### A worked example: screening crystals that contain chlorine by Debye temperature

Among 8 crystals that contain chlorine, we look for one whose Debye temperature comes to 186.6 K, allowing 3.0 K either way. We calculate the Debye temperature with vdW-DF-cx in SIESTA, one crystal at a time.

Here are the candidates together with their volumes per atom, taken from earlier calculations.

\begin{tabular}{lrr}
\hline
candidate & structure & volume per atom (Å³) \\
\hline
LiNbCl6 & R-3 & 22.721 \\
LaYCl6 & P-6 & 24.586 \\
K5ICl4 & R-3m & 33.665 \\
CsRb3Cl4 & Im-3m & 29.987 \\
KHgCl3 & cubic perovskite & 28.166 \\
Cs3RbCl4 & Im-3m & 31.809 \\
CsSnCl3 & cubic perovskite & 34.788 \\
Cs3BrCl2 & Immm & 43.653 \\
\hline
\end{tabular}

Among crystals that contain chlorine, a larger volume per atom mostly goes together with a lower Debye temperature, as earlier results show. This gives us a useful hint for choosing the next candidate.

1. The first candidate is LaYCl6. Its Debye temperature comes out as 271.1 K.
2. To bring the value down, a crystal with a larger volume per atom is needed. CsSnCl3, with a volume per atom of 34.788 Å³, gives 186.4 K.

We can stop here: this crystal meets the target of 186.6 K.